Which biaxial strain in the (001) plane gives CdSe (zinc blende) a mean nearest-neighbour distance of 2.636 Å, to within 0.001 Å? Stillinger-Weber runs in LAMMPS settle this. The accessible settings are limited to 0, +0.8, +1.6 and +2.4 %.

At 0 % the first run gives 2.620 Å.

+0.8 % is chosen next, because the value is too low and stretching a crystal usually moves its atoms apart. It gives 2.628 Å.

A linear estimate from the last two runs gives about +1.60 %. The next run uses the nearest setting, +1.6 %, and gives 2.636 Å.

That is within the tolerance. The search stops here, after three runs.